### Which biaxial strain in the (001) plane gives NbGa3 (I4/mmm) the wanted volume per atom

The task for NbGa3 (I4/mmm) is to find the biaxial strain in the (001) plane that brings its volume per atom to 15.733 Å³, within 0.040 Å³, using PET-OMat-S calculations in UPET. Of all possible settings, only -1.5, -0.75, 0, +0.75 and +1.5 % can be used in a run.

The search starts at 0 %, which gives 16.119 Å³.
Result too high at this point. It is known that stretching a crystal usually gives it more volume. Following that, -0.75 % was tried and gave 15.921 Å³.
Fitting a straight line to the last pair of runs points to about -1.46 %. At -1.5 %, the nearest setting on offer, the result is 15.732 Å³.
Close enough to 15.733 Å³. Done after three runs.

Every run mentioned above appears in the table below, in run order.

| strain (%) | volume per atom (Å³) |
|---|---|
| 0 | 16.119 |
| -0.75 | 15.921 |
| -1.5 | 15.732 |